Using PBE in CP2K 2026.2, we calculate the density of 10 crystals of space group Pmn2_1 that contain silicon one at a time until one reaches 5.8 g/cm³, within 0.2 g/cm³. The table lists the mean atomic mass of each candidate, which we already know.

```
candidate	mean atomic mass (u)
ZrNiSi2	51.52
Ti2Ni2SiGe	52.31
NiRuSi2	53.98
Lu2Ru2SiGe	108.80
TaNiSi2	73.95
IrRuSi2	87.36
CoIrSiGe	87.97
PdPtSiGe	100.55
NiMoSi2	52.70
Ti2Ni2SiSn	59.99
```

For crystals of space group Pmn2_1 that contain silicon, earlier results link a higher mean atomic mass to a higher density in most cases. We let this steer the search.

We start with Ti2Ni2SiSn, whose density comes out at 6.6 g/cm³. The value is too high. Next comes ZrNiSi2, whose mean atomic mass of 51.52 u is lower, and it gives 5.9 g/cm³. The result lies within the tolerance of the target, which makes this the crystal we seek.